The task is to find, among 9 crystals of space group R-3m, a crystal whose Young's modulus is 70.7 GPa to within 8.0 GPa. I run PET-OMat-S calculations in UPET for one candidate after another.

The table shows the volume per atom of the candidates, taken from earlier calculations.

```
candidate  volume per atom (Å³)
CdSnSeS                  24.408
VNiSi4                   14.151
PrY                      34.112
LiVTe2                   23.613
TaNiSi4                  14.966
Co4Rh                    11.713
NbNiSi4                  15.049
Rh4PbAs                  17.845
GeB4                      9.581
```

Among crystals of space group R-3m, a larger volume per atom mostly goes with a lower Young's modulus, as earlier results show. This tells me which candidate to try.

I begin the search with TaNiSi4 and obtain a Young's modulus of 164.6 GPa. That is too high, so I turn to a crystal with a larger volume per atom: LiVTe2, whose volume per atom is 23.613 Å³. It gives 35.6 GPa. To bring the value up, I go to a crystal with a smaller volume per atom: Rh4PbAs (17.845 Å³). It gives 76.1 GPa. This is the crystal I was looking for, so the search ends here.